What strain along [11-20] under uniaxial stress brings the density of Ge (P6_3/mmc) to 4.88 g/cm³? We accept anything within 0.01 g/cm³ and find it with rev-vdW-DF2 calculations in CP2K 2026.2. The list of possible settings is short: 0, +1, +2 and +3 %. Nothing outside that list can be run.

First we try +2 %. The result is 4.92 g/cm³.

Here the physics tells us where to go: stretching a crystal usually lowers its density. Our value is too high, so we step to +3 % and get 4.89 g/cm³.

Close enough, so no further runs are needed.